At which share of Zn replaced by Mg does the mean nearest-neighbour distance of ZnTe (zinc blende) come to 2.7924 Å? The answer is found by calculations with PBEsol in Quantum ESPRESSO 7.5. A deviation of up to 0.0080 Å is accepted. Only the settings 0, 25, 50, 75 and 100 % are available for runs.

The search starts at 75 %. The result is 2.7012 Å. The target is higher than this result. A second point is needed to find the direction. At 100 %, the value is 2.7869 Å. The target of 2.7924 Å is met at 100 %, with 2.7869 Å.